Locating a chosen change in volume per atom among point defects in crystals that contain platinum

The task is to find, among 14 point defects in crystals that contain platinum, one whose change in volume per atom is -2.536 % within 0.200 %. Candidates are calculated one by one with PBE+D3(BJ), using the unnamed plane-wave code.

The table that follows lists the distance to the site's neighbours of each candidate, taken from earlier calculations.

```
candidate,crystal structure,defect,mean distance to neighbours (Å)
TiPtS4,P-3m1,"In-doped, cell of 24 atoms",2.58
Pt4TeSe6S,P3m1,"As-doped, cell of 48 atoms",2.52
Pt5Se8S2,P-3m1,"Bi-doped, cell of 60 atoms",2.73
PtSnS4,P-3m1,"11.1% In, +2% biaxial strain in the (0001) plane",2.62
TaPt3Se6S2,Pm,"P-doped, cell of 36 atoms",2.44
PtSnSe3S,P3m1,"As-doped, cell of 24 atoms",2.51
PtTeSe,P3m1,25% P,2.46
PtSeS,P3m1,16.7% Cl,2.58
Pt2Se3S,P3m1,"Te-doped, cell of 24 atoms",2.63
PtTe2,CdI2 type,"As-doped, cell of 27 atoms",2.59
ZrPtSe2S2,P-3m1,"P-doped, cell of 48 atoms",2.56
TiPtSe4,P-3m1,"Sb-doped, cell of 36 atoms",2.68
Pt3Se4S2,P-3m1,"Bi-doped, cell of 36 atoms",2.78
PtSe2,CdI2 type,"Te-doped, cell of 27 atoms",2.63
```

For point defects in crystals that contain platinum, earlier results link a larger distance to the site's neighbours to a larger change in volume per atom in most cases. The choice of the next candidate follows this rule. The search starts with PtSnS4 with 11.1% In. Its change in volume per atom is -0.191 %. This is too high, so a crystal with a smaller distance to the site's neighbours comes next: As-doped PtSnSe3S, with 2.51 Å. It gives -1.817 %. The linear estimate from the last two results is a distance to the site's neighbours of about 2.46 Å. Closest to this among those left is PtTeSe with 25% P at 2.46 Å, giving -2.621 %. Since this falls within the tolerance, the search is complete and this crystal is the answer.